The question is which pressure gives GeSnS2 (Pmn2_1) a mean nearest-neighbour distance of 2.561 Å, within 0.002 Å. Runs at several settings with rVV10 in the unnamed plane-wave code answer it. For reference, the available settings are 0, 2, 4 and 8 GPa, and no others.

Starting at 0 GPa, the calculation gives 2.577 Å. A value that is too high calls for a change of setting, and pressure usually brings the atoms closer together. The next choice is 2 GPa, with a result of 2.570 Å. From the last two runs, a linear estimate gives roughly 4.6 GPa. The next run is at 4 GPa, the nearest available setting, with a result of 2.562 Å. This lies within the tolerance, so the search ends after three runs.